Searching crystals of space group Fm-3m for a target mean nearest-neighbour distance

Here 12 crystals of space group Fm-3m are checked one at a time for a mean nearest-neighbour distance of 3.132 Å, to within 0.030 Å, using r2SCAN in the unnamed code.

For guidance, here is the known mean atomic mass of each candidate.

```
candidate,mean atomic mass (u)
Fe7Co,56.2
NbMo3,95.2
Sr2TiSnO6,43.8
Ca6SiBiN2,50.6
Tl2SnCl6,82.2
BaSrTi2O6,41.7
MnPt6O8,90.2
SrMnF6,32.1
KScTi2O6,27.6
CeTl3F6,86.7
In3Au,135.4
Cu7Au,80.2
```

Among crystals of space group Fm-3m, a higher mean atomic mass has mostly gone with a larger mean nearest-neighbour distance in earlier results. That guides the choice here. The search opens with Fe7Co, whose mean nearest-neighbour distance is 2.565 Å. Since the result is too low, we turn to NbMo3, which has a higher mean atomic mass (95.2 u). It gives 2.757 Å. The value falls short, so we pick In3Au, with a higher mean atomic mass of 135.4 u. Its result is 3.130 Å. That matches 3.132 Å within the tolerance, so this is our crystal.